# Finding a target minimum direct gap among crystals of space group P-3m1

Among 11 crystals of space group P-3m1, which one comes to a minimum direct gap of 5.71 eV, within 0.10 eV? To find out, evGW0@r2SCAN calculations are run in VASP, one crystal at a time. Before these calculations, the structures had been relaxed with r2SCAN. The mean atomic mass of each candidate is already known and is listed below.

| candidate | mean atomic mass (u) |
|---|---|
| Ca2MgTe3 | 81.21 |
| Ca2MgSe3 | 56.90 |
| Hf2GeN4 | 69.38 |
| LaYAl2O6 | 37.78 |
| Hf2CN4 | 60.72 |
| KIrS2 | 73.86 |
| LiIrS2 | 65.82 |
| Ca2MgS3 | 33.44 |
| LaScAl2O6 | 33.38 |
| LaAl2BiO6 | 49.78 |
| NaIrS2 | 69.83 |

The choice is guided by a trend seen earlier for crystals of space group P-3m1. Those with a higher mean atomic mass mostly show a smaller minimum direct gap.

1. For KIrS2, the first candidate, the result is 2.39 eV.
2. Since the value lies below the target, we take LaYAl2O6, whose mean atomic mass is lower at 37.78 u. Its result is 5.78 eV.

The calculation for LaYAl2O6 gives 5.78 eV, which meets the target. This took two runs.